Search over biaxial strain in the (001) plane for a target minimum direct gap of GaP (zinc blende)

This search looked for the biaxial strain in the (001) plane that brought the minimum direct gap of GaP (zinc blende) to 3.55 eV, within 0.01 eV, using PBE0@PBE calculations in GPAW 26.7.0. Before these calculations, all structures were relaxed with PBEsol. Runs were possible only at -2.25, -1.5, -0.75 and 0 %.

A first run was made at 0 %, giving 3.50 eV. Because the first run had already used an extreme setting and its value was too low, the search could only move in one direction. The next run used -0.75 %, which gave 3.55 eV. Since this lay within the tolerance, the search was complete.